The question addressed here is at which share of Pb replaced by Sn the maximum zone-centre vibration frequency of LaPb3 (Cu3Au type) reaches 109.74 cm⁻¹, within 1.00 cm⁻¹, and it is answered by PBE calculations in VASP. Calculations are available only at 0, 33.3, 66.7 and 100 %, so the answer can be given only in terms of these settings.

The first setting tried is 66.7 %, which gives 129.52 cm⁻¹. This is too high, and a single run does not show in which direction the setting should move, so a second run is made at 33.3 %, giving 119.32 cm⁻¹. A linear estimate based on the last two runs puts the target near 2 %. Since the closest setting available is 0 %, the run is made there, with a result of 110.16 cm⁻¹. No further calculation is required, as this result already lies within the tolerance.